The question for HfGeSn2O8 (Pmmm) is which biaxial strain in the (100) plane gives a density of 7.474 g/cm³ within 0.020 g/cm³. Runs with r2SCAN in VASP settle it. Calculations can be done at -1.6, -0.8, 0, +0.8 and +1.6 % only, which sets the resolution of the answer.

The search begins at 0 %, which gives 7.385 g/cm³. So far the result is too low. It is known that stretching a crystal usually lowers its density. This points to -1.6 % as the next setting, which yields 7.540 g/cm³.

A straight line through the last two runs reaches the target at about -0.92 %. The nearest available setting is -0.8 %, which gives 7.463 g/cm³. That meets the target of 7.474 g/cm³ within the tolerance. The search ends after three runs.

Below, the runs described above are listed in the sequence in which they were made.

| strain (%) | density (g/cm³) |
|---|---|
| 0 | 7.385 |
| -1.6 | 7.540 |
| -0.8 | 7.463 |